**Finding the biaxial strain in the (001) plane that gives WP2 (Cmc2_1) a chosen mean nearest-neighbour distance**

The aim was to find the biaxial strain in the (001) plane that brings the mean nearest-neighbour distance of WP2 (Cmc2_1) to 2.254 Å, within 0.001 Å. I calculated it with HISS in the unnamed code. Only the settings -2, -1, 0, +1 and +2 % are open to calculation here.

My first run was at −1 %, and the result is 2.236 Å. So far the value is too low. Since stretching a crystal usually moves its atoms apart, I moved to +1 %, which gives 2.254 Å. This meets the target: at +1 % the result is 2.254 Å, after two runs in all.